This search goes through 8 crystals that contain barium looking for a bulk modulus of 175.2 GPa (tolerance 0.4 GPa). Each candidate is calculated on its own, using PBEsol+U in the unnamed plane-wave code.

Below is the mean nearest-neighbour distance per candidate, as found in earlier calculations.

| candidate | mean nearest-neighbour distance (Å) |
|---|---|
| BaSrHfTiO6 (Pmmm) | 2.156 |
| Ba2ZrTiO6 (P4/mmm) | 2.172 |
| BaCaZr2O6 (Fm-3m) | 2.242 |
| BaSrZrTiO6 (F-43m) | 2.156 |
| Ba2ZrHfO6 (P4/mmm) | 2.254 |
| BaSrHf2O6 (Cmmm) | 2.204 |
| Ba2ZrSnO6 (P4/mmm) | 2.237 |
| BaCaHf2O6 (Fm-3m) | 2.229 |

Among crystals that contain barium, a larger mean nearest-neighbour distance mostly goes with a lower bulk modulus in earlier results. We use that to guide the choice.

Run 1 is Ba2ZrHfO6, and the bulk modulus comes out as 166.2 GPa.

That falls short. Trying a smaller mean nearest-neighbour distance with Ba2ZrTiO6 (2.172 Å) gives 168.4 GPa.

Too low, so we chose BaSrHfTiO6, with a smaller mean nearest-neighbour distance of 2.156 Å. It gives 175.1 GPa.

This one fits 175.2 GPa within the tolerance, so the search ends here after three runs.